## Selecting from crystals that contain barium by maximum atomic spin moment

We seek, among 9 crystals that contain barium, a crystal with a maximum atomic spin moment of 2.383 μB. A deviation of 0.070 μB is accepted. Each candidate is calculated separately with PW91, using SIESTA. The geometries were not relaxed with the same method. They had been relaxed with PBEsol in advance. For each candidate, the density of states near the Fermi level has already been calculated. We collect these values here.

| candidate | DOS within 0.2 eV of the Fermi level (states/eV per atom) |
|---|---|
| BaFeO3 (cubic perovskite) | 0.2 |
| BaTi3O6 (P4/mmm) | 0.3 |
| Ba2NbFeO6 (P4/mmm) | 0.2 |
| BaTiFe2O6 (P4/mmm) | 0.7 |
| BaFe2SnO6 (P4/mmm) | 0.4 |
| BaMoS3 (P6_3/mmc) | 0.4 |
| BaCoPtAs2 (I-4m2) | 0.7 |
| BaZrFe2O6 (P4/mmm) | 0.5 |
| BaHfFe2O6 (P4/mmm) | 0.5 |

Earlier results for crystals that contain barium show a pattern. Those with a higher density of states near the Fermi level mostly have a smaller maximum atomic spin moment. This guides the choice of candidates.

1. We begin with BaFeO3. The result is 2.896 μB.
2. The value is too high. A higher density of states near the Fermi level is called for, so BaFe2SnO6 comes next (0.4 states/eV per atom). The result is 2.832 μB.
3. This is too high. The next candidate should have a higher density of states near the Fermi level. We take BaZrFe2O6, with a density of states near the Fermi level of 0.5 states/eV per atom. It gives 2.362 μB.

This is the crystal we were looking for.